Which of 10 crystals with the rock-salt structure has an elastic constant C11 of 237.9 GPa, within 20.0 GPa? The elastic constant C11 is calculated for one candidate at a time with PET-MAD-S 1.6 in UPET 0.3.1.

For each candidate, the volume per atom from earlier calculations is given in the table below.

\begin{tabular}{lr}
\hline
candidate & volume per atom (Å³) \\
\hline
InSb & 28.05 \\
GaAs & 18.87 \\
NbC & 11.39 \\
LaTe & 33.55 \\
LaSe & 28.39 \\
GeSn & 23.93 \\
YS & 21.18 \\
TlCl & 33.35 \\
WC & 10.34 \\
TiC & 10.25 \\
\hline
\end{tabular}

The choice of the next candidate follows a tendency seen in earlier results for crystals with the rock-salt structure, where a larger volume per atom mostly goes with a lower elastic constant C11.

1. A first calculation for TiC yields 500.7 GPa.
2. The value exceeds the target, so we turn to a larger volume per atom and calculate YS (21.18 Å³), which yields 225.3 GPa.

This crystal matches the target of 237.9 GPa within the tolerance and is the one that was looked for.